# Which of the crystals that contain oxygen has the wanted band gap

We look for a crystal among 8 crystals that contain oxygen with a band gap of 1.79 eV. A deviation of up to 0.20 eV is accepted. Each candidate is calculated separately with Quantum ESPRESSO 7.5 at the PBE level.

Earlier calculations give the mean nearest-neighbour distance of each candidate. The table below lists them.

```
candidate   structure  mean nearest-neighbour distance (Å)
Sr3HfMoO7        I4mm                                2.171
AlHO2            Pa-3                                1.386
Sr2WMoO8          I-4                                1.927
TiTaGaO6       P4_2nm                                1.978
BaNiSeO          Cmcm                                2.279
ScNbO4          P-4m2                                2.013
Hg4B3SbO10         Cm                                1.613
SiAs2O7        P6_3/m                                1.726
```

Among crystals that contain oxygen, a larger mean nearest-neighbour distance mostly goes with a smaller band gap. This comes from earlier results. It helps us pick the next candidate.

The first candidate is SiAs2O7. Its band gap comes out as 2.86 eV. Too high. We move to a larger mean nearest-neighbour distance and try Sr2WMoO8 (1.927 Å). The result is 3.91 eV. The result for Sr2WMoO8 moved away from the target, against the rule of thumb. So the mean nearest-neighbour distance is not all that matters. Since the value is too high, we look for a larger mean nearest-neighbour distance. Sr3HfMoO7 has 2.171 Å. It gives 0.00 eV. A straight line through the last two results puts the target at a mean nearest-neighbour distance of about 2.059 Å. Of the remaining candidates, ScNbO4 comes nearest (2.013 Å). It gives 1.91 eV. The result is close enough to the target. So this crystal is the one we wanted.